I look among 11 crystals that contain tungsten for one with a maximum zone-centre phonon frequency without LO shift of 131 cm⁻¹, to within 20 cm⁻¹. Each candidate is calculated in turn with SevenNet-l3i5 in SevenNet. For all candidates the mean atomic mass is known beforehand, as listed here:

| candidate | mean atomic mass (u) |
|---|---|
| Ti2Nb3WN6 (P3m1) | 53.5 |
| WMo2 (Fmmm) | 125.2 |
| Al6WMo (P4/mmm) | 55.2 |
| TaNb2W (F-43m) | 137.7 |
| NiWGe (I4mm) | 105.1 |
| Nb7WCN5 (Amm2) | 65.4 |
| WAs2 (I4/mcm) | 111.2 |
| NbAlWC (P-6m2) | 78.9 |
| AuW (CsCl type) | 190.4 |
| TiNbCo8W2 (P3m1) | 81.7 |
| SrMnWO6 (P312) | 46.9 |

Among crystals that contain tungsten, a higher mean atomic mass has mostly gone with a lower maximum zone-centre phonon frequency without LO shift in earlier results, so I let the mean atomic mass guide my choice. I start with TaNb2W: 187 cm⁻¹. Too high, so next a crystal with a higher mean atomic mass: AuW, at 190.4 u. It gives 133 cm⁻¹. This crystal meets the target of 131 cm⁻¹, and the search is over.